The question is which of 12 films with (11-20) faces has an ionisation energy of 5.9 eV, within 0.1 eV. The ionisation energy is calculated with PBEsol in GPAW, one candidate after the other. Structure relaxation was done with LDA prior to the calculations listed here. Earlier calculations provide the band gap for all candidates, as listed here.

| candidate | crystal structure | film | band gap (eV) |
|---|---|---|---|
| Al2AsP(11-20) | P3m1 | 5.9 Å | 1.06 |
| CsICl2(11-20) | R-3m | 9.0 Å | 2.04 |
| LiGaO2(11-20) | R-3m | 5.8 Å | 2.63 |
| Na2YTlF8(11-20) | – | 8 Å, Tl at the surface | 3.60 |
| ZnCdO2(11-20) | R3m | 8.3 Å | 0.78 |
| AlInSbP(11-20) | R3m | 8.4 Å | 0.92 |
| InCuPI(11-20) | R3m | 10.3 Å | 0.89 |
| Na2YScF8(11-20) | – | 8 Å, Sc at the surface | 6.54 |
| LiZnSb(11-20) | P6_3mc | 6.5 Å | 0.28 |
| NaYF4(11-20) | – | 8 Å, Y at the surface | 6.16 |
| GaInSb2(11-20) | R3m | 4.4 Å | 1.12 |
| Ga2AsP(11-20) | R3m | 3.9 Å | 1.66 |

Among films with (11-20) faces, a larger band gap mostly goes with a higher ionisation energy. Earlier results show this, and the search uses it. The search begins with Al2AsP(11-20), which gives 5.6 eV. Below the target, so we move to a larger band gap. GaInSb2(11-20) has 1.12 eV and gives 4.7 eV. The result for GaInSb2(11-20) moved away from the target, against the rule of thumb. So band gap is not all that counts. The search goes on. Since the result falls short of the target, I choose LiGaO2(11-20), with a larger band gap of 2.63 eV. It yields 5.9 eV. This crystal meets the target of 5.9 eV. The search ends here.